Candidates with a given formation energy from crystals of space group Cm

For 11 crystals of space group Cm, the question is which one has a formation energy of −1.949 eV/atom, give or take 0.090 eV/atom. The formation energy of each candidate is calculated in turn with PBE in CP2K 2026.2.

From earlier calculations, the candidates have the following values of the volume per atom.

| candidate | volume per atom (Å³) |
|---|---|
| Hf4TeSe2S5 | 24.52 |
| TaSi4Ge5 | 23.02 |
| Al3InO6 | 11.06 |
| Si4SN4O | 12.73 |
| Si10GePb | 22.04 |
| Nb4AsP3 | 16.46 |
| Si8GeSn2C5 | 15.78 |
| YSc3GaN5 | 11.99 |
| Si2Ge3Pb5 | 32.56 |
| Li4VInO6 | 12.13 |
| TaNb2Sb3 | 21.74 |

Within crystals of space group Cm, earlier results point to a higher formation energy for those with a larger volume per atom, in most cases. This serves as a guide in the search.

First in line is Si10GePb, with a formation energy of 0.124 eV/atom. The result exceeds the target. Moving to a smaller volume per atom, the next candidate is Al3InO6 (11.06 Å³), which gives −2.348 eV/atom. The last two results, joined by a straight line, point to a volume per atom near 12.83 Å³. Next is Si4SN4O, whose volume per atom of 12.73 Å³ is the closest remaining. The result is −1.231 eV/atom. A straight line through the last two results puts the target at a volume per atom of about 11.66 Å³. Of the remaining candidates, YSc3GaN5 comes nearest (11.99 Å³), and it gives −1.482 eV/atom. Search result: no match. Based on the results so far and the rule that guided the search, the wanted crystal should have a volume per atom between 11.06 Å³ and 11.99 Å³, but none of the untried candidates falls in that range. The closest value came from Al3InO6, at −2.348 eV/atom.